## Pressure required for a chosen mean nearest-neighbour distance in TaB2 (P6/mmm)

The aim is to find the pressure at which TaB2 (P6/mmm) has a mean nearest-neighbour distance of 1.9987 Å to within 0.0008 Å, using MACE-MPA-0 in MACE. We can carry out calculations at 0, 2, 4 and 6 GPa, and at no other settings.

The run at 0 GPa comes out at 2.0085 Å. Because pressure usually brings the atoms closer together, a result that is too high calls for a move towards 2 GPa. That run gives 2.0034 Å. Linearly, the target should lie near 3.8 GPa. The closest setting available is 4 GPa, and it gives 1.9984 Å. Close enough to 1.9987 Å, so the search is complete.